## Screening films with (110) faces that contain copper by work function

We searched 10 films with (110) faces that contain copper for a work function of 4.60 eV (tolerance 0.06 eV), calculating one candidate after another with r2SCAN in the unnamed code. Previous calculations provide the mean nearest-neighbour distance for every candidate, listed below.

```
candidate           crystal structure                     film  mean nearest-neighbour distance (Å)
Cu3Au2Sn10(110)                     –   8 Å, Au at the surface                                 2.57
Al2Ni3Cu3Sn(110)                    –  12 Å, Sn at the surface                                 2.44
AlCu8(110)                     I4/mmm                   10.8 Å                                 2.51
Al2Cu(110)               antifluorite                   12.3 Å                                 2.47
La3InCu6Au2(110)                    –   7 Å, Au at the surface                                 2.72
TiCu(110)                      P4/nmm                    8.8 Å                                 2.53
La3Sc2InCu6(110)                    –   7 Å, Sc at the surface                                 2.82
Hf4ZnCuPt2(110)                     –   9 Å, Zn at the surface                                 2.77
Al2CuRu(110)                   P4/mmm                    6.4 Å                                 2.55
Zn2CdCu2AgPt2(110)                  –   9 Å, Cd at the surface                                 2.59
```

The choice is guided by earlier results for films with (110) faces that contain copper: in these, a larger mean nearest-neighbour distance usually comes with a smaller work function.

First up is Hf4ZnCuPt2(110): its work function comes out at 4.25 eV. That is too low, so next is a crystal with a smaller mean nearest-neighbour distance: La3InCu6Au2(110), at 2.72 Å. It gives 3.02 eV. La3InCu6Au2(110) does not follow the rule of thumb: its result lies further from the target, so the mean nearest-neighbour distance alone is not enough. We continued. Since the value falls short, we chose Al2Cu(110), with a smaller mean nearest-neighbour distance of 2.47 Å, and obtained 4.64 eV. So this is the one, and the search is complete after three runs.